Share of Bi replaced by Sb as a handle on the lattice parameter a of Bi3As5Te6 (Pm)

In this exercise, the share of Bi replaced by Sb is varied until the lattice parameter a of Bi3As5Te6 (Pm) lies within 0.01 Å of 7.13 Å. The lattice parameter a is calculated with HSE06 in VASP. The settings that can be run are 0, 33.3, 66.7 and 100 %, and nothing in between.

Starting at 100 %, the result is 7.05 Å.

Since the starting setting was an extreme one and its result came out too low, the search can only move in one direction. Trying 33.3 % gives 7.13 Å.

That is close enough to 7.13 Å to lie within the tolerance, so the search stops after two runs.